We want to find the biaxial strain in the (0001) plane at which the band gap of AlN (wurtzite) comes to 5.653 eV, to within 0.020 eV, and use HSE06@PBE calculations in GPAW 26.7.0 for this purpose. These calculations start from structures relaxed with PBEsol, not with the method used for the properties themselves. We cannot choose the setting freely, because runs are possible only at -0.5, 0, +0.5 and +1 %.

The search begins at 0 %, where the value is 5.539 eV.

That is too low, and a single run does not show which way to move, so a second run follows at +0.5 %. It gives 5.429 eV.

A straight line through the last two runs reaches the target at about -0.52 %. The nearest setting available is -0.5 %, which gives 5.649 eV.

This agrees with the target within the tolerance, which concludes the search.